The search concerned 9 crystals of space group R3m that contain oxygen. A band gap of 2.5 eV, with a tolerance of 0.2 eV, was to be found, and the candidates were calculated one at a time at the PBE level with Quantum ESPRESSO. All structures had been relaxed previously, using PBEsol. The following table lists the candidates together with their known mean atomic mass.

| candidate | mean atomic mass (u) |
|---|---|
| SrHfO3 | 63 |
| ScAlMgO4 | 23 |
| TiBiO3 | 61 |
| BaPbO3 | 79 |
| Na2Li2TeO | 34 |
| KNbO3 | 36 |
| Na2Li2SeO | 26 |
| CoPdTeO | 77 |
| Na2Li2SO | 18 |

Earlier results for crystals of space group R3m that contain oxygen show that those with a higher mean atomic mass mostly have a smaller band gap. This is used to guide the choice of candidates. CoPdTeO was calculated first, yielding a band gap of 0.0 eV. The value falls short of the target. Accordingly, KNbO3, whose mean atomic mass is lower at 36 u, was calculated next and yielded 2.2 eV. Since the last result was too low, a candidate with a lower mean atomic mass was taken. For Na2Li2SeO (26 u), 1.7 eV was obtained. For Na2Li2SeO, the deviation from the target increased, in contradiction to the rule of thumb. Factors other than the mean atomic mass must contribute, and further candidates were considered. A result below the target was obtained, so Na2Li2SO was selected, having a lower mean atomic mass of 18 u. The calculation gave 2.4 eV. The target of 2.5 eV is thus met within the tolerance, and the search is concluded after four runs.